Suppose we need the uniaxial stress of Hf3Nb2N5 (R-3m) to be −2.15 GPa, within 0.40 GPa. We find the strain along [1-100] under uniaxial stress that achieves this by calculating with r2SCAN in VASP 6.6.1 at one setting after another. Only a fixed set of settings is available for the runs, namely -1, -0.5, +0.5 and +1 %.

A first run at −1 % returns −3.87 GPa.
The result so far is too low. Since more stretching needs more tensile stress, the next setting should lie on the side that corrects this, so we ran −0.5 %, which gave −1.92 GPa.
That is close enough to the target of −2.15 GPa, and no further runs were needed. In total the search took two runs.
For exactly −2.15 GPa, interpolation between the runs points to roughly −0.559 %.